My goal was a volume per atom of 16.12 Å³ for TaNbP2 (Imm2), within 0.03 Å³, by adjusting the biaxial strain in the (001) plane. I did the calculations in CP2K at the rev-vdW-DF2 level. The settings available to me are 0, +1, +2 and +3 %, and nothing in between.

I started at 0 % and got 15.94 Å³. The value so far was too low. Since stretching a crystal usually gives it more volume, I knew which side to go to, and the next run at +2 % gave 16.30 Å³. A linear estimate from the two latest runs gives about +1.0 %. The nearest available setting is +1 %, and there the result was 16.12 Å³. This meets the target of 16.12 Å³ within the tolerance, and I ended the search after three runs.